## SiC (R3m): biaxial strain in the (0001) plane needed for a given in-plane stress

Looking for the biaxial strain in the (0001) plane that gives SiC (R3m) an in-plane stress of 5.00 GPa (within 0.90 GPa). Using Tersoff in LAMMPS 22 Jul 2025. The available settings are -1.6, -0.8, +0.8 and +1.6 %. Nothing in between can be run.

First calculation at -1.6 % gives -10.08 GPa. -0.8 % is next, because more stretching needs more tensile stress and the value so far is too low. It gives -4.89 GPa.

A line through the last two points hits the target near +0.72 %. Closest option is +0.8 %. Got 4.60 GPa. This is within the tolerance of the target. The search ends.